Among 9 crystals of space group C2, one with a band gap of 4.88 eV, within 0.20 eV, is sought. The band gap is obtained with LDA in VASP, one candidate per run.

Earlier calculations provide the mean nearest-neighbour distance of all candidates. They are collected in the table below.

| candidate | mean nearest-neighbour distance (Å) |
|---|---|
| In2Au2Se3S | 2.45 |
| Ta2Nb2AsN3 | 2.25 |
| Si2CO6 | 1.48 |
| Al2Cu2Se3S | 2.30 |
| Si3GeO8 | 1.63 |
| Sc2AlGa2InN6 | 2.09 |
| W2MoSi5Ge | 2.55 |
| TaNb2CN2 | 2.21 |
| CsCdI2Br | 3.01 |

The candidates are crystals of space group C2. For such crystals of space group C2, earlier results link a larger mean nearest-neighbour distance with a smaller band gap in most cases. The choice relies on this link. Starting with CsCdI2Br, the result is 1.18 eV. The result is too low, so the next candidate has a smaller mean nearest-neighbour distance: Ta2Nb2AsN3, at 2.25 Å. It gives 0.00 eV. Against the trend, Ta2Nb2AsN3 moves the result away from the target. The search continues, with mean nearest-neighbour distance treated as a guide rather than a rule. To bring the value up, Si2CO6 is calculated next, with a smaller mean nearest-neighbour distance of 1.48 Å. It yields 6.27 eV. Joining the two most recent results by a straight line indicates a mean nearest-neighbour distance of about 1.65 Å. Among those left, Si3GeO8 (1.63 Å) lies nearest and gives 4.81 eV. This crystal meets the target, which ends the search.